### Determination of the biaxial strain in the (0001) plane at which AlB2N3 (P6_3mc) attains a specified minimum direct gap

Calculations with G0W0@PBEsol in VASP 6.6.1 are carried out at several values of the biaxial strain in the (0001) plane until the minimum direct gap of AlB2N3 (P6_3mc) lies within 0.01 eV of 6.83 eV. The geometries were taken from an earlier relaxation with LDA. The available runs are limited to the settings -0.5, 0, +0.5 and +1 %.

The initial run is made at 0 % and gives 6.70 eV. The value falls short of the target. As one run does not reveal the direction, +1 % is tried next, giving 6.83 eV. This falls within the tolerance of the target, so the search ends.